**Finding the biaxial strain in the (100) plane that gives Cd4Te3Se (Pmm2) a chosen volume per atom**

The aim is to find the biaxial strain in the (100) plane at which Cd4Te3Se (Pmm2) has a volume per atom of 31.598 Å³, to within 0.070 Å³. Each trial setting is calculated with PBEsol using VASP. Runs are available at -4.5, -3, -1.5 and 0 % and at no other settings.

At 0 %, the starting point, the calculation yields 32.632 Å³. The value obtained so far is too high. Since stretching a crystal usually gives it more volume, the next run uses -3 %, which gives 31.641 Å³. This is within the tolerance, so the search is complete.